Runs with PBEsol in Quantum ESPRESSO are used to find the biaxial strain in the (001) plane at which Fe6NiPd (P4/mmm) reaches a mean nearest-neighbour distance of 2.4805 Å. A deviation of up to 0.0008 Å is accepted. The runs are limited to -4.5, -3, -1.5 and 0 %.

The search begins with a run at 0 %, which gives 2.4649 Å. The first run at an extreme setting gave a value that was too low. This leaves settings on one side only. We therefore try -1.5 %. The result is 2.4679 Å.

That step helped, but not enough. We go on to -3 %. There the value is 2.4726 Å. A linear estimate from the last two runs points to about -5.5 %. We run at -4.5 %, the closest setting available. The result is 2.4804 Å. This is within the tolerance of the target, 2.4805 Å. The search ends here, after four runs.